Which strain along [010] under uniaxial stress gives Sc2GeTe3Se (Imm2) a volume per atom of 27.71 Å³, within 0.03 Å³? Runs with r2SCAN in VASP settle it. The available settings are -1.6, -0.8, 0, +0.8 and +1.6 %, and no others can be run.

At 0 % the result is 28.09 Å³. So far the result is too high. Because stretching a crystal usually gives it more volume, the search moves to -1.6 %, which gives 27.65 Å³. With the target between -1.6 % and 0 %, -0.8 % is tried next. It gives 27.82 Å³. Neither neighbour is within the tolerance: -1.6 % and -0.8 % bracket 27.71 Å³ but both miss. Closest: -1.6 %, at 27.65 Å³. A straight line between the two gives roughly -1.32 %.